# Search over biaxial strain in the (001) plane for a chosen isotopically pure lattice thermal conductivity at 300 K in BaS (rock salt)

Search over the biaxial strain in the (001) plane for BaS (rock salt), target isotopically pure lattice thermal conductivity at 300 K 5.4 W/(m K), tolerance 0.1 W/(m K). Method PET-OMat-S+D3(BJ), program UPET 0.3.1. Settings that can be run are limited to 0, +0.8, +1.6 and +2.4 %.

At 0 % the first run gives 7.3 W/(m K). The starting setting was the end of the available range, and its value was too high. The search can move in one direction only. Next: +1.6 %, giving 5.4 W/(m K). That meets the target 5.4 W/(m K) within tolerance. Search stopped after two runs.